For TaSi5Ge6 (P-4m2), which pressure gives a volume per atom of 20.8 Å³? A result within 0.1 Å³ counts. We find out with PBEsol in Quantum ESPRESSO. Only a fixed set of settings can be run: 0, 2, 4 and 6 GPa.

The first try is at 0 GPa, and it gives 21.8 Å³.
With the value too high, we look to what we know: pressure lowers the volume per atom. This points to 4 GPa, which gives 20.8 Å³.
That falls within the tolerance. We are done after two runs.